Which of 16 crystals that contain silicon has a transverse speed of sound of 3.807 km/s, within 0.090 km/s? To find out, we calculate the transverse speed of sound of one candidate after another with PET-OMat-S in UPET 0.3.1.

Known values of the mean atomic mass for the candidates are collected in this table.

| candidate | mean atomic mass (u) |
|---|---|
| TaNiIr2Si4 (Pm) | 92.05 |
| V2CoNiSi2 (R3m) | 45.95 |
| Si2SnC3 (P3m1) | 35.15 |
| FeNiSi4 (R-3m) | 37.81 |
| Co3SiGe (Cmcm) | 55.50 |
| NiPdSiGe (Pmc2_1) | 66.46 |
| Ti2SiGe (C2/m) | 49.11 |
| Hf2TaSi2 (P4/mbm) | 118.82 |
| ZrSiC2 (P3m1) | 35.83 |
| CoNi4Si10 (R-3m) | 38.30 |
| Ag4SiGeS6 (P1) | 60.38 |
| LaOs3Si2 (P6/mmm) | 127.63 |
| Si2Ge (I4_1/amd) | 42.93 |
| SiGe (P6_3mc) | 50.36 |
| La2Ni4SiGe3 (Amm2) | 75.86 |
| ZrHfNbNiSi4 (Pm) | 66.71 |

In earlier results for crystals that contain silicon, crystals with a higher mean atomic mass were mostly found to have a lower transverse speed of sound. This is taken into account when selecting the next candidate. For NiPdSiGe, the first crystal calculated, the result is 2.659 km/s. That is below the target, so we choose Si2SnC3, whose mean atomic mass of 35.15 u is lower. It gives 5.255 km/s. From a linear estimate through the last two results, the target lies near a mean atomic mass of 52.61 u. The closest remaining candidate is SiGe, at 50.36 u, which gives 3.755 km/s. It matches the target of 3.807 km/s within the tolerance, and the search stops after three runs.